**Searching crystals of space group P4/mmm for a target minimum direct gap**

Using Elk at the WC level, I search 8 crystals of space group P4/mmm for a minimum direct gap of 1.21 eV, with a tolerance of 0.06 eV, calculating one candidate at a time. For the crystal structures, I relied on a prior relaxation performed with PBE.

The following table lists the mean atomic mass of all candidates, which is known beforehand.

```
candidate  mean atomic mass (u)
ZrTiPb2O6                 64.95
CaTiTeO2                  49.51
CaTiSeO2                  39.78
NaCuCl2                   39.36
CaHfSO2                   56.53
CaTiSO2                   30.40
BaSrHf2O6                 67.79
Sr2ZrTiO6                 41.03
```

Among crystals of space group P4/mmm, a higher mean atomic mass has mostly gone with a larger minimum direct gap in earlier results, and I rely on this to choose among the candidates. For the first candidate, Sr2ZrTiO6, the calculation gives 2.08 eV. With the result above the target, I move to CaTiSO2, whose mean atomic mass of 30.40 u is lower. The calculation gives 1.24 eV. I therefore take this crystal as the one I was looking for, since its result meets the target within the tolerance. In total I made two runs.